The task is to find, among 9 films with (100) faces, a crystal with a band gap of 2.7 eV, to within 0.1 eV. Each candidate is calculated separately with HSE06 in the unnamed plane-wave code.

The following table gives the mean nearest-neighbour distance of the candidates, taken from earlier calculations.

| candidate | crystal structure | film | mean nearest-neighbour distance (Å) |
|---|---|---|---|
| LaZnPO(100) | P4/nmm | 6.0 Å | 2.3218 |
| SrAlGaSe4(100) | P4/nbm | 11.5 Å | 2.5179 |
| Ba2Cu2O3(100) | C2/m | 12.9 Å | 1.9842 |
| ZnAlNO(100) | Pca2_1 | 5.5 Å | 1.7826 |
| TeO2(100) | P4_12_12 | 7.3 Å | 1.8558 |
| Cd3Hg2SeS4(100) | I-4m2 | 4.2 Å | 2.4743 |
| Sr2MgSb2(100) | Cmc2_1 | 7.1 Å | 2.9864 |
| Zn4CdTeSe4(100) | Imm2 | 8.2 Å | 2.4607 |
| Mg2SbN3(100) | Cmc2_1 | 15.4 Å | 1.9895 |

Among films with (100) faces, a larger mean nearest-neighbour distance has mostly gone with a smaller band gap in earlier results. The search uses this to choose candidates.

For ZnAlNO(100), the first candidate, the calculation gives 3.3 eV.

This is too high, so the next candidate has a larger mean nearest-neighbour distance: Mg2SbN3(100), with 1.9895 Å. It gives 2.7 eV.

With this result the target of 2.7 eV is met, and the search among the crystals is complete.